Here's the question. We have 8 films with (11-20) faces that contain arsenic. Which one has an electron affinity of 3.866 eV, within 0.050 eV? We calculate the electron affinity with PBE in CP2K, one candidate at a time. Earlier calculations gave the band gap for every candidate. The table lists them.

| candidate | crystal structure | film | band gap (eV) |
|---|---|---|---|
| AlGa2In2As5(11-20) | R3m | 4.2 Å | 1.64 |
| Ga5As2P3(11-20) | R3m | 5.9 Å | 0.46 |
| Ga5AsP4(11-20) | R3m | 3.9 Å | 1.88 |
| Al4GaAs4P(11-20) | R3m | 6.0 Å | 0.38 |
| GaInBiAs(11-20) | R3m | 6.7 Å | 0.24 |
| AlIn2As3(11-20) | P3m1 | 4.3 Å | 1.68 |
| AlInSbAs(11-20) | R3m | 8.7 Å | 0.91 |
| GaInAs2(11-20) | P3m1 | 10.5 Å | 0.82 |

Earlier results on films with (11-20) faces that contain arsenic tell us something. Band gaps and electron affinities mostly move in opposite directions there. A larger band gap points to a smaller electron affinity. That guides the search.

Let's begin with Ga5AsP4(11-20). We get 3.632 eV. The value is too low, so we move to a smaller band gap. We take AlGa2In2As5(11-20) (1.64 eV) and get 3.681 eV. Put a straight line through the last two results. It puts the target at a band gap of about 0.73 eV. Of those left, GaInAs2(11-20) comes closest, at 0.82 eV. It gives 4.190 eV. That's above the target. We go for a larger band gap: AlInSbAs(11-20), with 0.91 eV. Result: 4.016 eV. Here is where the search stands after four runs. Going by the results and the rule that guided us, the crystal we want should have a band gap between 0.91 eV and 1.64 eV. No candidate left to try sits in that window. The closest result was for AlInSbAs(11-20), with 4.016 eV.